The aim is to identify, from 9 crystals that contain carbon, a crystal whose minimum optical phonon frequency equals 33 cm⁻¹ with a tolerance of 1 cm⁻¹. Candidates are calculated one after another with rVV10 in the unnamed code. The table below gives the volume per atom of each candidate, taken from previous calculations.

```json
[
  {"candidate": "PH5C4SO4 (P-1)", "volume per atom (Å³)": 11.8},
  {"candidate": "H4C5 (P2_1/c)", "volume per atom (Å³)": 9.2},
  {"candidate": "AsH5C4SO4 (P-1)", "volume per atom (Å³)": 11.9},
  {"candidate": "H2C5S2BrN2 (P2_1/c)", "volume per atom (Å³)": 14.9},
  {"candidate": "H4C8N (P-1)", "volume per atom (Å³)": 10.1},
  {"candidate": "H2C3S2 (P2_1/c)", "volume per atom (Å³)": 13.6},
  {"candidate": "H2C11OF4 (P-1)", "volume per atom (Å³)": 10.5},
  {"candidate": "H2C4SN (P2_1/c)", "volume per atom (Å³)": 11.5},
  {"candidate": "H3C4S (P2_1/c)", "volume per atom (Å³)": 11.4}
]
```

In the case of crystals that contain carbon, earlier work shows that a larger volume per atom is largely associated with a lower minimum optical phonon frequency, and the search is steered accordingly.

For the first candidate, PH5C4SO4, the calculated minimum optical phonon frequency is 47 cm⁻¹. Since the result lies above the target, the next candidate should have a larger volume per atom. The choice is H2C5S2BrN2 (14.9 Å³), giving 30 cm⁻¹. The result is below the target, so H2C3S2, with a smaller volume per atom of 13.6 Å³, is calculated next and gives 40 cm⁻¹. On the basis of the results obtained and the rule guiding the search, the sought crystal is expected to have a volume per atom between 13.6 Å³ and 14.9 Å³. None of the remaining untested candidates falls within this interval, and the search therefore ends without a match after three runs. The closest result was obtained for H2C5S2BrN2, at 30 cm⁻¹.